Finding a prescribed electron affinity within sheets that contain tellurium

Among 12 sheets that contain tellurium, we seek one with an electron affinity of 4.671 eV (within 0.060 eV). Candidates are calculated singly, with LDA in CP2K, until one meets this. For each candidate, the band gap is already known from previous calculations. These values are collected below.

```
candidate             form  band gap (eV)
Al2TeSe           2 layers          1.407
Sn2BiSb3Te8   single layer          0.638
ScSbTe3       single layer          0.328
Bi4Te3S3          2 layers          0.308
In2Sb2Te3Se3  single layer          0.230
As2Te2S       single layer          0.991
Bi2Te3            2 layers          0.511
CrSnTe3       single layer          0.256
Bi5SbTe9          2 layers          0.479
Ge8Te5Se3     single layer          0.724
Ge6Te5S       single layer          0.745
SnSb2Te4          2 layers          0.319
```

Among sheets that contain tellurium, a larger band gap has mostly gone together with a smaller electron affinity in earlier results, and this is used to choose among the candidates. We start with CrSnTe3. Its electron affinity is 4.903 eV. As the result lies above the target, the next choice is ScSbTe3, with a larger band gap of 0.328 eV. It gives 5.132 eV. With ScSbTe3 the value moved in the wrong direction, which shows that band gap does not decide everything. The search continues. Since the value exceeds the target, the next candidate should have a larger band gap. This is Sn2BiSb3Te8, at 0.638 eV, which yields 4.463 eV. The last two results, taken on a straight line, point to a band gap of about 0.542 eV. We therefore take Bi2Te3, whose band gap of 0.511 eV is nearest, and obtain 4.680 eV. This crystal meets the requirement, and the search is complete.